We search 10 crystals that contain nitrogen for a band gap of 2.4 eV within 0.1 eV, running MGGAC in VASP 6.6.1 for one candidate after another. Structures come from an earlier relaxation with r2SCAN. The candidates and their known mean atomic masses are listed here.

```
candidate    structure  mean atomic mass (u)
Al2GaN3         P4/nmm                  27.6
MoN            WC type                  55.0
BaZrN2          P4/nmm                  64.1
Al2GaInN4         Amm2                  36.8
Al2GaPN2            Cm                  30.4
WMo3N4           P-6m2                  66.0
BN         zinc blende                  12.4
ScAl3N4           P3m1                  22.7
TiN                 Cm                  30.9
WMoN2            P-6m2                  77.0
```

In earlier results for crystals that contain nitrogen, the band gap is mostly smaller where the mean atomic mass is higher. The search relies on this within these crystals.

1. For WMoN2, the first candidate, the calculated band gap is 0.0 eV.
2. That is too low, so a crystal with a lower mean atomic mass comes next: Al2GaInN4, with a mean atomic mass of 36.8 u. It gives 2.4 eV.

This crystal matches the target of 2.4 eV, and the search ends after two runs.